Which of 10 crystals that contain gallium has a bulk modulus of 51.43 GPa, within 4.00 GPa? The bulk modulus is calculated with PET-OMat-S in UPET 0.3.1, one candidate at a time.

The table below lists the mean nearest-neighbour distance of every candidate, taken from earlier calculations.

```
candidate	structure	mean nearest-neighbour distance (Å)
AlGaIn4As2P4	C222	2.513
AlGa4In7As12	P1	2.547
Ga5As2P3	Cm	2.402
Ti3Ga	Fm-3m	2.775
SrGa2As2	P2_1/c	2.643
GaIn4N5	R3m	2.116
Sc2Al2GaInN6	Cm	1.975
AlGa5Sb6	R3	2.689
Al3Ga3Fe2	P2/m	2.374
Al3Ga3In2N8	Pm	1.951
```

Earlier results for crystals that contain gallium show that those with a larger mean nearest-neighbour distance mostly have a lower bulk modulus. This guides the choice. The first candidate is AlGa5Sb6, with a bulk modulus of 44.31 GPa. The value falls short of the target, which points to a crystal with a smaller mean nearest-neighbour distance. AlGa4In7As12 has 2.547 Å, and its calculation gives 52.05 GPa. Its value matches the target of 51.43 GPa within the tolerance, and the search stops after two runs.